Dependence of the volume per atom of CsRb3ICl3 (Pm-3m) on strain along [110] under uniaxial stress

For CsRb3ICl3 (Pm-3m), the aim is a volume per atom of 43.92 Å³ within 0.03 Å³, reached by varying the strain along [110] under uniaxial stress. The runs use PBE in VASP. Runs can be carried out at -2, -1, 0, +1 and +2 %, and at no other setting.

The first run, at 0 %, gives 43.62 Å³.

The value obtained so far is too low. Since stretching a crystal usually gives it more volume, the next run uses +2 %, which gives 43.92 Å³. This is within the tolerance, and the search ends after two runs.